Finding the share of O replaced by N that gives ZnSiO3 (R3m) a desired lattice parameter c

We want to find the share of O replaced by N at which ZnSiO3 (R3m) has a lattice parameter c of 16.621 Å, to within 0.006 Å, using r2SCAN calculations in VASP 6.6.1. Calculations are available only at the following settings: 0, 4.76, 8.33 and 16.67 %.

We begin at 16.67 % and obtain 16.737 Å.

Starting at the limit of the range, the first run gave too high a value. The remaining settings all lie on one side of it. Of these, 8.33 % comes next. Its run gives 16.685 Å.

That moved in the right direction without reaching the target. A run further on, at 4.76 %, gives 16.656 Å.

A straight line through the last two runs reaches the target at about 0.5 %. The nearest available setting is 0 %, which gives 16.620 Å.

With that, the target is met within the tolerance, and the search ends.